Objective: an in-plane stress of -11.623 GPa ± 1.000 GPa for ReTcB4 (C2/m), reached by adjusting the biaxial strain in the (001) plane. Method: MACE-MPA-0, run in MACE. No settings other than -1.5, -0.75, +0.75 and +1.5 % can be run.

A first run at +1.5 % gives a value of 9.452 GPa.

Status: the value is too high. It is known that more stretching needs more tensile stress. Setting -0.75 % lies on the side this indicates, and its result is -5.212 GPa.

A straight line through the two latest points meets the target near -1.73 %, so -1.5 % is chosen. Result: -10.990 GPa.

That meets the target of -11.623 GPa within the set tolerance, so no further runs are needed.